## Selecting the pressure for a given volume per atom in Al2GaN3 (C222)

This section seeks the pressure for which Al2GaN3 (C222) attains a volume per atom of 10.64 Å³, allowing a deviation of 0.02 Å³. The volume per atom is calculated with PBEsol using VASP. Runs were possible at 0, 2.5, 5 and 7.5 GPa only, and the discussion below is confined to these settings.

The first calculation, at 0 GPa, gives 10.77 Å³. At 5 GPa, the calculation gives 10.51 Å³. This setting was selected because the preceding value was too high and because pressure lowers the volume per atom. A linear estimate based on the last two runs places the target near 2.5 GPa. The closest setting that can be used is 2.5 GPa, and there the result is 10.64 Å³. With this result, the target of 10.64 Å³ is met within the tolerance, and the search concludes after three runs.